I searched 15 crystals that contain cadmium for an effective electron mass of 0.27 mₑ, allowing 0.01 mₑ either way, calculating one candidate at a time with PBEsol in SIESTA 5.4.2. Earlier calculations give the minimum direct gap for all candidates. I list them below.

| candidate | structure | minimum direct gap (eV) |
|---|---|---|
| Mg3Zn2CdTe6 | P3m1 | 1.229 |
| Mg4CdS5 | I-4m2 | 2.731 |
| Ga2CdS4 | spinel | 1.719 |
| ZnCdSnO4 | Pmc2_1 | 0.722 |
| CaZnCdSe3 | P3m1 | 1.110 |
| Zn4CdTe5 | R3m | 1.068 |
| Zn3CdSe2S2 | P3m1 | 1.483 |
| Al2CdS4 | I-4 | 2.927 |
| ZnGa4CdSe8 | C2 | 1.370 |
| Mg2Zn5CdSe8 | R3m | 1.089 |
| Mg6Cd2Se3S5 | P3m1 | 1.458 |
| Zn2CdHg2S5 | Imm2 | 0.712 |
| Mg2ZnCdO4 | Pm | 1.406 |
| CaZnCd2O4 | P3m1 | 0.622 |
| Mg2Cd3O5 | Imm2 | 0.643 |

The choice of candidates follows earlier results for crystals that contain cadmium: there, those whose minimum direct gap is larger mostly have an effective electron mass that is larger as well.

The search began with CaZnCdSe3, which gave an effective electron mass of 0.12 mₑ. That is too low, so I moved to a crystal with a larger minimum direct gap: Mg4CdS5, at 2.731 eV. It gave 0.23 mₑ. Since the result was too low, the next candidate needed a larger minimum direct gap. I chose Al2CdS4, with 2.927 eV, and got 0.27 mₑ. The value is close enough to 0.27 mₑ, so this crystal is the one I wanted, found after three runs.